**Finding the pressure that gives AlN (wurtzite) the wanted elastic constant C33**

We need the pressure that brings the elastic constant C33 of AlN (wurtzite) to 366.54 GPa, within 3.00 GPa. Runs are made with PBEsol in Quantum ESPRESSO 7.5. We can run at 0, 5, 10, 15 and 20 GPa and at no other setting.

First run, at 0 GPa: 357.30 GPa. Run one was made at an extreme setting and came out too low. That leaves settings on one side only. 5 GPa is next, with a result of 371.67 GPa. No setting meets the tolerance. The target 366.54 GPa lies between the results for 0 GPa and 5 GPa, two neighbouring settings. Neither is close enough. The nearest is 5 GPa, with 371.67 GPa. A straight line between the two results reaches the target at about 3.2 GPa.